Goal: the strain along [1-100] under uniaxial stress where Al7In2Ni6 (R3)'s volume per atom comes to 14.45 Å³, within 0.02 Å³. Calculations are done with PET-OMAD-S in UPET. The available settings are -2.4, -1.2, 0, +1.2 and +2.4 %, and no others.

The calculation at −1.2 % comes first. It gives 14.24 Å³. So far the value is too low. Since stretching a crystal usually gives it more volume, we move to +1.2 %. The result is 14.41 Å³. This moved toward the target, but not far enough. The next run is at +2.4 %. It gives 14.51 Å³. The results for +1.2 % and +2.4 % bracket 14.45 Å³. Both miss the tolerance. We report +1.2 % as the closest, with 14.41 Å³. A straight line through the two results gives about +1.7 % for the target.